### A screen of films that contain calcium by ionisation energy

In this part we want to find which of 11 films that contain calcium has an ionisation energy of 4.01 eV, within 0.20 eV. The ionisation energy is calculated for one candidate at a time with PBE in VASP 6.6.1.

We start from the band gaps of the candidates, which were calculated before:

| candidate | crystal structure | film | band gap (eV) |
|---|---|---|---|
| Ca4AsPI2(010) | C2/m | 4.4 Å | 1.555 |
| CaO(001) | rock salt | 9.7 Å | 2.856 |
| CaCdF4(101) | P4/mmm | 9.5 Å | 4.150 |
| Ca2BrF3(010) | – | 8 Å, Br at the surface | 2.407 |
| CaSO4(110) | F-43m | 6.0 Å | 5.057 |
| CaMgGe(110) | half-Heusler | 4.8 Å | 0.575 |
| NaCaLaI6(11-20) | P312 | 11.9 Å | 2.516 |
| SrCaAl4Si4(11-20) | – | 8 Å, Sr at the surface | 0.330 |
| Ca4ZnO5(110) | I4/m | 10.6 Å | 2.247 |
| Sr3Ca6BiAs2P3(110) | – | 9 Å, As at the surface | 0.177 |
| CaWO4(001) | I4_1/a | 11.5 Å | 3.944 |

Our choice was guided by earlier results for films that contain calcium, where those with a larger band gap mostly also have a higher ionisation energy. First we calculated Sr3Ca6BiAs2P3(110): 3.41 eV. That falls short of the target. Moving to a larger band gap, we tried CaMgGe(110) at 0.575 eV, which gives 3.30 eV. For CaMgGe(110), the result moved away from the target, against the rule of thumb, so the band gap is not all that counts. We carried on with the search. As the result falls short of the target, Ca4AsPI2(010), with a larger band gap of 1.555 eV, is calculated next and gives 4.02 eV. So this is the crystal we were looking for.